## Finding the pressure that gives AlIn2AsP2 (P3m1) a chosen minimum direct gap

We want the pressure at which AlIn2AsP2 (P3m1) has a minimum direct gap of 1.485 eV, within 0.010 eV. To find it, runs are made with G0W0@PBE in ABINIT. The geometries were not relaxed with the method used here but beforehand with PBE. Only the settings 0, 0.5, 1 and 2 GPa are available for calculation.

Starting at 0.5 GPa, we obtain 1.427 eV. This is below the target. With only one result, the direction is not yet known, so a second run at 0 GPa is needed. It yields 1.370 eV. A linear estimate from the last two runs puts the target at roughly 1.01 GPa. We therefore run at 1 GPa, the closest available setting, and obtain 1.481 eV. That is close enough to the target to count, and the search ends here.